**Finding the biaxial strain in the (0001) plane that gives Ta5Cr3Al2C6 (P3m1) a chosen mean nearest-neighbour distance**

The biaxial strain in the (0001) plane is varied until the mean nearest-neighbour distance of Ta5Cr3Al2C6 (P3m1), calculated with PBE in VASP 6.6.1, lies within 0.0010 Å of 2.2426 Å. The choice is limited to -1.5, 0, +1.5 and +3 %, since runs are possible only there.

The first run, at 0 %, gives 2.2247 Å. The value so far is too low. Since stretching a crystal usually moves its atoms apart, the next setting is +1.5 %, which gives 2.2338 Å. A linear estimate from the last two runs puts the target near +3.0 %. The closest available setting is +3 %, which gives 2.2422 Å. That lies close enough to the target of 2.2426 Å, and the search stops here.